This search looks for the strain along [100] under uniaxial stress at which the uniaxial stress of Ga4Sb2AsP (Pm) comes to 0.87 GPa, to within 0.20 GPa. r2SCAN calculations, run in GPAW 26.7.0. The grid of settings is fixed at -2.4, -1.2, +1.2 and +2.4 %, so every run has to use one of these.

First run at +2.4 % gives 1.90 GPa.

Current result: too high. Because more stretching needs more tensile stress, -1.2 % is the setting to try next. The run gives -0.90 GPa.

A straight line through the last two runs reaches the target near +1.1 %. Nearest available setting +1.2 % gives 0.94 GPa.

Close enough to the target of 0.87 GPa. Search finished.